Finding the pressure that gives SiC (wurtzite) a desired volume per atom

We want to find the pressure at which SiC (wurtzite) has a volume per atom of 9.991 Å³, to within 0.010 Å³, using PET-MAD-S 1.6+D3(BJ) calculations in UPET. Calculations are available only at the following settings: 0, 1.5, 3 and 6 GPa.

At 0 GPa, the first run gives 10.262 Å³. With the result too high, we can rely on a simple physical fact: pressure lowers the volume per atom. The setting that this suggests next is 3 GPa, and it gives 10.119 Å³. A straight line through the last two runs reaches the target at about 5.7 GPa. The nearest available setting is 6 GPa, which gives 9.986 Å³. This is close enough to 9.991 Å³ to end the search, which took three runs in total.